What share of Si replaced by Sn brings the density of Mg2Si (antifluorite) to 3.13 g/cm³, within 0.08 g/cm³? This was settled by calculations with PET-OMAD-S, using UPET. No runs can be made at settings other than 0, 25, 50, 75 and 100 %.

A value of 2.91 g/cm³ was obtained from the first run, at 50 %. Too low a value was obtained, and one run does not show which way to go. A second run at 100 % gave 3.63 g/cm³.

A straight line through the last two runs reaches the target at about 65 %. The nearest available setting, 75 %, was run next and gave 3.29 g/cm³. Neither 50 % nor 75 % gives a result within the tolerance, although the target of 3.13 g/cm³ lies between their results and no available setting lies between them. The closest value, 3.29 g/cm³, was obtained with 75 %. The target would be reached at about 64 % on a straight line between the two.

For reference, the runs are collected in the table below, in order of execution.

| share replaced (%) | density (g/cm³) |
|---|---|
| 50 | 2.91 |
| 100 | 3.63 |
| 75 | 3.29 |